We have 10 oxygen interstitials in crystals that contain silicon. We want one with a defect formation energy of -1.107 eV, give or take 0.200 eV. Each candidate is calculated separately with r2SCAN in the unnamed code.

Before we start, let us look at what is known. Earlier calculations provide the maximum shift of a host atom of each candidate. The table lists them.

| candidate | crystal structure | defect | max. shift of a host atom (Å) |
|---|---|---|---|
| Zn4SiGeO8 | I-4 | O interstitial, cell of 43 atoms | 0.764 |
| TaSi2 | P6_222 | O interstitial, cell of 28 atoms | 0.201 |
| SiSn3C4 | P-43m | O interstitial, cell of 33 atoms | 0.624 |
| Si4GeC | P3m1 | O interstitial, cell of 25 atoms | 0.431 |
| Si6Ge3Sn | Imm2 | O interstitial, cell of 31 atoms | 0.426 |
| Ti3WSi8 | Amm2 | O interstitial, cell of 37 atoms | 0.330 |
| Th2SiGeO8 | I-4m2 | O interstitial, cell of 49 atoms | 0.971 |
| LuTiSi | P4/nmm | O interstitial, cell of 25 atoms | 0.234 |
| SiGeSn2 | P3m1 | O interstitial, cell of 33 atoms | 0.559 |
| Li2SiO3 | Cmc2_1 | O interstitial, cell of 49 atoms | 0.715 |

Here is a useful pattern from earlier results. Among oxygen interstitials in crystals that contain silicon, the defect formation energy is mostly higher when the maximum shift of a host atom is larger. This guides the search.

Our first choice is the O interstitial in Si6Ge3Sn. For it we obtain -3.088 eV. This result is too low. So we pick a crystal with a larger maximum shift of a host atom. We choose the O interstitial in SiSn3C4, whose maximum shift of a host atom is 0.624 Å. It gives -0.734 eV. A linear estimate from the last two results places the target near a maximum shift of a host atom of 0.593 Å. The closest remaining candidate is the O interstitial in SiGeSn2, at 0.559 Å, giving -2.307 eV. After three runs, the search has not found the crystal it was looking for. The search rule and the results so far both point to a maximum shift of a host atom between 0.559 Å and 0.624 Å. We checked the remaining candidates against this range. None of them falls inside it. For comparison, the closest result was -0.734 eV, for the O interstitial in SiSn3C4.